Tuning the volume per atom of ZrHfSi2 (Pmc2_1) by biaxial strain in the (010) plane

Calculations with SevenNet-l3i5 in SevenNet 0.13.0 were used to determine at which biaxial strain in the (010) plane the volume per atom of ZrHfSi2 (Pmc2_1) came to 17.87 Å³, within 0.03 Å³. The calculations were restricted to the settings -0.8, 0, +0.8 and +1.6 %, and no other values were accessible.

The search began at -0.8 %, which gave 17.33 Å³.

The result up to this point had been too low. As stretching a crystal usually gives it more volume, 0 % lay on the side that should correct this, and it gave 17.51 Å³.

Drawing a straight line through the last two results placed the target near +1.60 %. The closest setting available was +1.6 %, and it gave 17.88 Å³.

The result lay within the tolerance of the target, so the search for 17.87 Å³ was complete after three runs.